**Crystals that contain antimony: identification of a crystal with a target transverse speed of sound**

Which of 14 crystals that contain antimony has a transverse speed of sound of 1.40 km/s within 0.05 km/s? Candidates are calculated one after the other with MACE-MPA-0 in MACE 0.3.16.

Values of mean nearest-neighbour distance for each candidate, from earlier calculations, are listed below.

\begin{tabular}{lrr}
\hline
candidate & structure & mean nearest-neighbour distance (Å) \\
\hline
GaIn2Sb3 & I-4m2 & 2.782 \\
GaIn3SbAs3 & Amm2 & 2.650 \\
Na4PtRuSb4 & C2/m & 2.843 \\
GaInSb2 & P3m1 & 2.741 \\
Al2Ga3Sb3As2 & R3m & 2.571 \\
TlSn2SbO6 & Amm2 & 2.131 \\
Ga7SbAs8 & Pm & 2.499 \\
Cs2AuSbI6 & P4/mmm & 3.239 \\
Mn2FeSb & F-43m & 2.603 \\
Ga4InSb4P & I-4 & 2.562 \\
Pd4Bi3Sb & P-6m2 & 2.829 \\
Y2BiSbO7 & Imma & 2.134 \\
InSb2BrO4 & P4/mmm & 2.344 \\
AlGaIn2Sb4 & P-4m2 & 2.739 \\
\hline
\end{tabular}

Earlier results show that transverse speeds of sound of crystals that contain antimony mostly fall as their mean nearest-neighbour distances rise. The choice of candidates follows this.

1. For Y2BiSbO7, the first candidate, the calculated transverse speed of sound is 3.37 km/s.
2. The result exceeds the target. The next candidate has a larger mean nearest-neighbour distance: Cs2AuSbI6 (3.239 Å), which gives 1.21 km/s.
3. Below target. Next is Na4PtRuSb4, with a smaller mean nearest-neighbour distance (2.843 Å). Result: 1.41 km/s.

The crystal therefore matches the target, and no further candidates are needed.